Among 15 crystals that contain bismuth, we look for one with a volume per atom of 17.77 Å³ ± 0.90 Å³. Candidates are calculated one by one with SevenNet-0 in SevenNet 0.13.0. For all candidates, the mean atomic mass is already available:

| candidate | structure | mean atomic mass (u) |
|---|---|---|
| PbBi2Te4 | I-4m2 | 162.22 |
| CuBiO2 | Immm | 76.13 |
| BaLiBi | P-62m | 117.75 |
| InPt6Bi | P4/mmm | 186.78 |
| AlBiO3 | Imma | 56.79 |
| TlBiF4 | P-42_1m | 81.56 |
| La4BiSb | I4mm | 147.73 |
| La2TiBiO6 | R3 | 63.07 |
| SrLa3Bi2 | Immm | 153.72 |
| Sr4Bi2O | I4/mmm | 112.06 |
| Sc2RuBiO6 | R3 | 49.60 |
| BiFeO3 | R3m | 62.56 |
| NaBiO3 | R-3 | 55.99 |
| Li2Pd4BiAsO8 | P4mm | 53.22 |
| KSrHfBiO6 | P4_2/mmc | 61.02 |

Since earlier results for crystals that contain bismuth mostly pair a higher mean atomic mass with a larger volume per atom, the search is guided by the mean atomic mass.

For KSrHfBiO6, the first candidate, the volume per atom is 14.75 Å³.

To raise the result, the next crystal has a higher mean atomic mass: CuBiO2, 76.13 u, giving 16.94 Å³.

This matches the target of 17.77 Å³, so this crystal is the one sought. The search ends after two runs.